At which thickness of a film with (10-10) faces does CdTe (wurtzite) attain a mean nearest-neighbour distance of 2.7659 Å, within 0.0010 Å? The question was addressed by a series of PET-MAD-S 1.6 calculations in UPET 0.3.1. Only the settings 4, 8.1, 12.1 and 16.2 Å can be used for the runs.

An initial calculation at 4 Å resulted in 2.7630 Å.

The first run was made at the extreme end of the available settings, and its result was too low. Only settings on one side therefore remain, and 8.1 Å was taken next. It gave 2.7658 Å. The required value of 2.7659 Å is reproduced within the tolerance. No further settings were tried.